For Sn (diamond), find the biaxial strain in the (111) plane that gives a strain normal to the plane of 0.5 %, to within 0.1 %. You compute each setting with GFN1-xTB in tblite. For this task, you pick your runs from -1, -0.5, +0.5 and +1 % and from nothing else.

A first calculation at +1 % gives −0.9 %. So far the result is too low. We know that a crystal that is stretched in a plane usually gets thinner across it. This tells us which side to search, and the next run uses +0.5 %, which gives −0.4 %. The last two runs, joined by a straight line, suggest about −0.40 %. The closest available choice is −0.5 %, and it yields 0.4 %. That meets the target within the tolerance. The search ends here, after three runs.